### ZnSiN2 (P3m1): finding the thickness of a film with (11-20) faces that gives the wanted band gap

I wanted the thickness of a film with (11-20) faces at which ZnSiN2 (P3m1) has a band gap of 1.46 eV, to within 0.01 eV. To find it, I ran r2SCAN+D3(BJ) in the unnamed plane-wave code. The only settings available for runs are 4.6, 7.7, 10.7 and 13.8 Å.

Starting at 13.8 Å, I get 1.27 eV. Since the starting setting was already an extreme one and the result was too low, I could only move in one direction. The next run, with 10.7 Å, gives 1.33 eV. Right direction, not far enough yet. Next is 4.6 Å, giving 1.46 eV. That is within the tolerance, so the search ends here.